For Al4PtRh (P4/mmm), which strain along [100] under uniaxial stress brings the volume per atom to 17.59 Å³, within 0.03 Å³? We calculate it with PET-MAD-S 1.6, using UPET. Any run has to use one of 0, +1.5, +3 and +4.5 %. Settings in between are not available.

The first run, at 0 %, gives 17.01 Å³. The current value is too low, and stretching a crystal usually gives it more volume. So the next run uses +3 %. The result is 17.38 Å³. Fit a straight line to the last two results and the target lands at roughly +4.7 %. At +4.5 %, the nearest setting, we get 17.57 Å³. That is inside the tolerance. No further runs are needed.